## Films with (111) faces: screening by surface energy

Target: a surface energy of 2.52 J/m² (within 0.06 J/m²) among 9 films with (111) faces. Candidates are calculated one at a time with EAM using LAMMPS.

Earlier calculations give the mean nearest-neighbour distance of each candidate, listed below.

\begin{tabular}{lrrr}
\hline
candidate & crystal structure & film & mean nearest-neighbour distance (Å) \\
\hline
Au3Pd(111) & Cu3Au type & 7.0 Å & 2.777 \\
Co3Au(111) & Cu3Au type & 4.2 Å & 2.516 \\
NiAg3(111) & Cu3Au type & 11.3 Å & 2.749 \\
Ru(111) & fcc & 6.6 Å & 2.701 \\
Pd(111) & fcc & 6.8 Å & 2.695 \\
AgAu3(111) & Cu3Au type & 9.4 Å & 2.788 \\
CoPd3(111) & Cu3Au type & 6.7 Å & 2.648 \\
Ta(111) & bcc & 4.8 Å & 2.632 \\
Pt(111) & fcc & 11.5 Å & 2.701 \\
\hline
\end{tabular}

The candidates are films with (111) faces. Earlier results for films with (111) faces indicate that a larger mean nearest-neighbour distance mostly comes with a lower surface energy, and this guides which candidate is tried. The search begins with AgAu3(111), whose surface energy comes out at 0.94 J/m². The next candidate, Ta(111), has a smaller mean nearest-neighbour distance of 2.632 Å and gives 2.55 J/m². This crystal is the one sought, and the search ends after two runs.